# Which of the crystals of space group Immm has the wanted net spin moment per atom

The task is to find, among 8 crystals of space group Immm, one with a net spin moment per atom of 1.4 μB, give or take 0.1 μB. Each candidate is calculated in turn with PBEsol in FLEUR. A separate method, PBE, was used to relax the structures first.

The following table shows the density of states near the Fermi level of each candidate. These values come from earlier calculations.

```
candidate  DOS within 0.2 eV of the Fermi level (states/eV per atom)
MnFeCo2                                                         1.06
Ni2Pt                                                           1.54
Mn2Pt                                                           1.03
Co4Pd                                                           1.11
Mn2Ru3                                                          1.19
Mn2Fe3                                                          1.80
Ni2Pd                                                           1.71
Ni4Pd                                                           1.72
```

For crystals of space group Immm, the density of states near the Fermi level and the net spin moment per atom tend to move in opposite directions. Earlier results show that a higher density of states near the Fermi level mostly means a smaller net spin moment per atom. The search follows that hint.

Starting with Mn2Fe3, we get 0.2 μB.

The result falls short. We turn to a crystal with a lower density of states near the Fermi level: Mn2Ru3, at 1.19 states/eV per atom. Its result is 0.6 μB.

This is below the target. A candidate with a lower density of states near the Fermi level should help, and Mn2Pt has one, at 1.03 states/eV per atom. Its result is 2.6 μB.

By a linear estimate, the target sits at a density of states near the Fermi level of about 1.13 states/eV per atom. The best match left is Co4Pd, whose density of states near the Fermi level is 1.11 states/eV per atom. The calculation gives 1.4 μB.

It lies within the tolerance, so this is the crystal that was sought. The search took four runs.